# Search of crystals that contain cadmium by band gap

Which of 10 crystals that contain cadmium has a band gap of 1.0 eV, within 0.1 eV? The band gap is calculated for one candidate at a time, with HSE06 in VASP 6.6.1. Relaxation of the structures was done earlier, with r2SCAN. Known values of the mean atomic mass for all candidates:

| candidate | structure | mean atomic mass (u) |
|---|---|---|
| Cd3TeSe2 | P2/m | 103.80 |
| CdHgAs2P2 | C2 | 87.47 |
| Zr10ZnCdPb6 | P-31m | 129.62 |
| CdHgAs2P2 | C222 | 87.47 |
| HgCdSe2 | P3m1 | 117.74 |
| Mg2ZnCdS4 | P3m1 | 44.33 |
| CdHgSnSe3 | P3m1 | 111.44 |
| CdS | rock salt | 72.23 |
| CdAg2SnSe2S2 | Fmm2 | 83.62 |
| CdHgP4 | F222 | 72.82 |

For crystals that contain cadmium, those with a higher mean atomic mass mostly have a smaller band gap. This guides the choice.

We begin with HgCdSe2 and get 0.6 eV. The value is too low. A lower mean atomic mass should help, so we try CdHgSnSe3 (111.44 u). It gives 1.0 eV. The result meets 1.0 eV. This is the crystal we sought, found after two runs.